Calculations with PET-OMAD-S in UPET were run to find the biaxial strain in the (10-10) plane that brings the volume per atom of NbN (NiAs type) to 10.076 Å³, within 0.020 Å³. For this search, the permitted settings are -3, -2, -1 and 0 % and no others.

The first run, at 0 %, gives 10.450 Å³.

So far the value is too high. Since stretching a crystal usually gives it more volume, the next setting lies on the side that corrects this, and −2 % gives 10.197 Å³.

The last two runs, joined by a straight line, point to about −3.0 %. Taking the nearest setting, −3 %, gives 10.078 Å³.

With this, the search is complete after three runs.